We search for the pressure that brings the mean nearest-neighbour distance of AuSbSeS (Amm2) to 2.6787 Å within 0.0010 Å, using PBE in CP2K 2026.2. Runs are available at 0, 0.5, 1 and 2 GPa and at no other setting.

The search begins at 1 GPa, which gives 2.6694 Å. The value so far is too low. Since pressure usually brings the atoms closer together, the search moves to 0 GPa, which gives 2.6810 Å.

Because 0 GPa and 1 GPa give values on either side of the target, we calculate at 0.5 GPa, between them. It gives 2.6753 Å. Between 0 GPa and 0.5 GPa, two adjacent settings, the result passes through 2.6787 Å. Neither setting comes within the tolerance, and the search ends here. 0 GPa lies closest with 2.6810 Å. A straight line through both results meets the target at about 0.20 GPa.